Finding a crystal with a chosen band gap among crystals that contain germanium

Out of 12 crystals that contain germanium, I looked for one with a band gap of 3.99 eV, within 0.10 eV. Each candidate was calculated in turn using PBE in GPAW.

Earlier calculations give the formation energy for every candidate, as shown in the following table.

```json
[
  {"candidate": "MnNiRhGe (F-43m)", "formation energy (eV/atom)": -0.2615},
  {"candidate": "ZnGeO3 (R32)", "formation energy (eV/atom)": -1.4795},
  {"candidate": "Sc2GeSe4 (I-4m2)", "formation energy (eV/atom)": -1.2038},
  {"candidate": "CoNiSiGe (P2_1/m)", "formation energy (eV/atom)": -0.3818},
  {"candidate": "TiGeO4 (P2_1)", "formation energy (eV/atom)": -2.2727},
  {"candidate": "MgCo6Ge6 (P6/mmm)", "formation energy (eV/atom)": -0.2256},
  {"candidate": "SiGe3Sn2N8 (R-3m)", "formation energy (eV/atom)": 0.0111},
  {"candidate": "SiGe3Sn4 (Pm)", "formation energy (eV/atom)": 0.1038},
  {"candidate": "ScInGe2O7 (C2)", "formation energy (eV/atom)": -2.0477},
  {"candidate": "Co3PtSi3Ge (R3)", "formation energy (eV/atom)": -0.3909},
  {"candidate": "GeSe2 (Fdd2)", "formation energy (eV/atom)": -0.2722},
  {"candidate": "HfGeN2O (Cm)", "formation energy (eV/atom)": -1.2174}
]
```

In earlier results for crystals that contain germanium, the formation energy and the band gap mostly move in opposite directions, with a higher formation energy going with a smaller band gap, and this guided the choice.

The first candidate is MgCo6Ge6, and its band gap comes out as 0.00 eV. The result falls short of the target, so TiGeO4 was chosen for its lower formation energy (−2.2727 eV/atom). It gives 4.03 eV. Since this is within the tolerance, the search ended here with the crystal that was being looked for, having needed two runs.